The question here is which biaxial strain in the (10-10) plane gives B (R-3m) a mean nearest-neighbour distance of 1.7052 Å, to within 0.0010 Å. Calculations with PBEsol, run in VASP 6.6.1, are used to answer it. The possible settings for a run are limited to -2.4, -1.6, -0.8 and 0 %, so the answer has to be found among these values.

We begin at 0 %, which yields 1.7210 Å. Because stretching a crystal usually moves its atoms apart, a result that is too high tells us which side to search next. The protocol takes -1.6 % and obtains 1.7053 Å. The result lies close enough to the target of 1.7052 Å, and the search stops after two runs.